**Finding a match for a specified band gap among crystals of space group Cm**

To find a crystal among 13 crystals of space group Cm whose band gap equals 5.2 eV within 0.2 eV, we calculated the band gap candidate by candidate using LAK in VASP. Prior to these calculations, the crystal structures were relaxed with PBEsol. The mean atomic mass of each candidate is already known and is listed in the following table.

| candidate | mean atomic mass (u) |
|---|---|
| TaNbN | 96 |
| Na2IBrO6 | 35 |
| Y2HfSiO7 | 45 |
| Al4GaBN6 | 23 |
| In2GeSnO7 | 48 |
| Al3GaBi2SbP | 90 |
| Ge4PbTe3Se2 | 104 |
| Y2HfGeO7 | 49 |
| GaAlAs2 | 62 |
| BaNi2GeAs | 80 |
| Zn3CdTe4 | 102 |
| Y2Sc2GaN5 | 41 |
| AlGa2As3N6 | 40 |

Among crystals of space group Cm, earlier results indicate that a higher mean atomic mass is mostly accompanied by a smaller band gap. This relation was used to select the next candidate.

1. The initial calculation, for Y2HfGeO7, gives 4.8 eV.
2. The value falls short of the target, and we therefore selected Y2HfSiO7, whose mean atomic mass of 45 u is lower. Its calculation gives 5.2 eV.

The crystal thus meets the target of 5.2 eV within the tolerance and is the one the search was aimed at.